Finding the uniaxial strain along z that gives AlN (zinc blende) a chosen energy above the undeformed crystal

Which uniaxial strain along z gives AlN (zinc blende) an energy above the undeformed crystal of 9.4 meV/atom, within 0.4 meV/atom? To find out, we calculate the energy above the undeformed crystal with r2SCAN in the unnamed plane-wave code at several settings. The choice is restricted to -3, -2.5, -2, -1.5, -1 and -0.5 %, since these are the only settings at which a run can be made.

The search opens with a run at -2.5 %, which gives 6.3 meV/atom. So far the value is too low. Physics gives a clear hint here: the energy rises as the crystal is deformed further. Following that hint, we move to -3 % and obtain 9.1 meV/atom. This result lies within the tolerance, which completes the search.